We want to find the biaxial strain in the (0001) plane at which Ag (hcp) has a density of 10.20 g/cm³, within 0.02 g/cm³. The runs are done with PBE in VASP 6.6.1. Keep in mind that calculations are available only at -1.5, -0.75, 0, +0.75 and +1.5 %, so the answer has to be one of these settings.

Starting at 0 %, we find 10.01 g/cm³.
So far the result is too low. Recall that stretching a crystal usually lowers its density. Following that, we try -1.5 % next and obtain 10.19 g/cm³.
That is within the tolerance, which ends the search after two runs.